This entry determines the strain along [001] under uniaxial stress at which the minimum direct gap of ZnCd3S4 (Cm) reaches 1.315 eV, within 0.004 eV, using AM05 calculations in VASP. All structures were first relaxed with PBEsol. Runs exist for 0, +1, +2 and +3 % only.

Starting at +3 % yields 1.254 eV.

Too low a value at the very first setting, which lies at one end of the range, leaves settings on one side only. Of these, +1 % is tried next and gives 1.312 eV. With that, the result lies within the tolerance, and the search stops after two runs.